This section searches 8 crystals of space group R-3c for one with a lattice parameter c of 17.6278 Å, to within 0.0900 Å. Candidates are calculated one at a time with r2SCAN+rVV10 in the unnamed code.

The known values of the mean atomic mass for the candidates are collected in the following table.

```
candidate,mean atomic mass (u)
Y2O3,45
GaBO3,26
In2S3,65
Al2S3,30
Al2O3,20
La2O3,65
InBO3,35
Sc2O3,28
```

The choice was guided by a trend seen in earlier results for crystals of space group R-3c, namely that a higher mean atomic mass mostly comes with a larger lattice parameter c.

Starting with Al2O3, the calculated lattice parameter c is 12.9755 Å. The value falls short of the target, and the search therefore moves to a higher mean atomic mass. For In2S3, with a mean atomic mass of 65 u, the result is 17.6402 Å. The result agrees with the target of 17.6278 Å within the tolerance, and the search among the crystals ends here.